# Finding a target maximum zone-centre phonon frequency without LO shift among crystals of space group P3m1

Among 10 crystals of space group P3m1, we look for one that reaches a maximum zone-centre phonon frequency without LO shift of 813 cm⁻¹, within 10 cm⁻¹, calculating each candidate with SevenNet-l3i5 in SevenNet.

Earlier calculations provide the following values of the bulk modulus for the candidates.

```
candidate  bulk modulus (GPa)
TaVMoC3                 306.5
Si5GeSn2                 58.1
GaCuO2                  114.2
TiCr4CN4                340.3
VMoN2                   304.6
Ni3Se2S                  70.1
HfTiC2                  184.1
Hg4SeS3                  46.8
TiTa2V5C4               200.2
Ta2WMoP4                221.9
```

The choice follows a trend from earlier results for crystals of space group P3m1: those with a higher bulk modulus mostly have a higher maximum zone-centre phonon frequency without LO shift.

The search starts with GaCuO2, whose maximum zone-centre phonon frequency without LO shift comes out as 614 cm⁻¹.

Since the value is too low, we choose Ta2WMoP4, with a higher bulk modulus of 221.9 GPa. The calculation gives 404 cm⁻¹.

Here the rule of thumb fails: Ta2WMoP4 moves away from the target, which shows that the bulk modulus is only part of the picture. Since the value is too low, we choose TiCr4CN4, with a higher bulk modulus of 340.3 GPa. The calculation gives 813 cm⁻¹.

That matches the target of 813 cm⁻¹, and the search stops after three runs.